**The share of Zn replaced by Fe that gives MgZn5O6 (Cm) a chosen lattice parameter a**

The target is a lattice parameter a of 11.9979 Å for MgZn5O6 (Cm), within 0.0020 Å. The setting to vary is share of Zn replaced by Fe. Each run uses SevenNet-l3i5 in SevenNet. The settings at which a calculation may be performed are restricted to 0, 6.67, 10 and 20 %.

The first result is 12.0140 Å. It comes from the run at 10 %. Too high so far. One point cannot show the trend. The next run is at 20 %, and it gives 12.0320 Å. A linear estimate from the last two runs points to about 1.1 %. The run at 0 % is the nearest possible. Its value is 11.9966 Å. This result is within the tolerance. In total the search used three runs.